## The in-plane stress of NbMoTeSe3 (P3m1) as a function of biaxial strain in the (0001) plane

The question is at which biaxial strain in the (0001) plane the in-plane stress of NbMoTeSe3 (P3m1) reaches −2.766 GPa, within 0.300 GPa. Calculations with LDA in SIESTA answer it. Calculations are available only at -1.6, -0.8, +0.8 and +1.6 %, so the answer must be chosen from these settings.

At +1.6 %, the starting point, the result is 2.844 GPa. Because more stretching needs more tensile stress, a value that is too high calls for a move to +0.8 %. That setting gives 1.455 GPa. A linear estimate places the target at about −1.63 %. At −1.6 %, the nearest available setting, the result is −2.873 GPa. This agrees with the target of −2.766 GPa within the tolerance, so the search ends after three runs.

A complete list of the runs, in the order they were made, appears in the table below.

| strain (%) | in-plane stress (GPa) |
|---|---|
| 1.6 | 2.844 |
| 0.8 | 1.455 |
| −1.6 | −2.873 |